This section searches 10 crystals of space group P3m1 that contain arsenic for a crystal with a band gap of 1.4 eV, allowing a deviation of 0.1 eV. Calculations with PBE0 in PySCF are carried out for one candidate after another. The atomic positions and cell shapes were optimized in advance with another method, PBEsol. The table lists each candidate together with its mean atomic mass, which is already known.

| candidate | mean atomic mass (u) |
|---|---|
| Al2GaAsP2 | 43 |
| Al2InAs3 | 66 |
| B2SbAs | 55 |
| In4AsP3 | 78 |
| Ga3AsP2 | 58 |
| Al2AsP | 40 |
| GaIn3Sb2As2 | 101 |
| AlIn2AsP2 | 66 |
| AlGa2As3 | 65 |
| Al3AsP2 | 36 |

The choice is guided by earlier results for crystals of space group P3m1 that contain arsenic, in which a higher mean atomic mass was mostly accompanied by a smaller band gap.

The calculation for GaIn3Sb2As2, the first candidate, gives 0.0 eV. Because the last result is too low, the search moves to a crystal with a lower mean atomic mass, namely Al2InAs3 (66 u). The result is 2.3 eV. A linear estimate from the last two results suggests a mean atomic mass of roughly 80 u. The closest remaining candidate is In4AsP3 (78 u), which yields 1.7 eV. The interval from 78 u to 101 u is where, according to the results and the guiding rule, the mean atomic mass of the wanted crystal should lie. None of the candidates not yet computed falls inside it, and the search therefore ended without a result. Its closest approach was In4AsP3, at 1.7 eV.